**Tuning the pressure of Ir (fcc) by isotropic strain**

Target: a pressure of 41 GPa for Ir (fcc), within 4 GPa. Setting: isotropic strain. Method: r2SCAN in the unnamed code. Calculations are available only at -2.84, -1.3, -1.01 and +3.48 %.

We start at +3.48 %. This gives -30 GPa. So far the value is too low. The next setting is -1.3 %, chosen because compressing the lattice raises the pressure. It gives 16 GPa. A linear estimate from the last two runs gives about -3.90 %. We run at -2.84 %, the closest setting, and obtain 40 GPa. This value is close enough to 41 GPa. The search is complete after three runs.

A full list of the runs, in order, is given below.

```json
[
  {"strain (%)": 3.48, "pressure (GPa)": -30},
  {"strain (%)": -1.3, "pressure (GPa)": 16},
  {"strain (%)": -2.84, "pressure (GPa)": 40}
]
```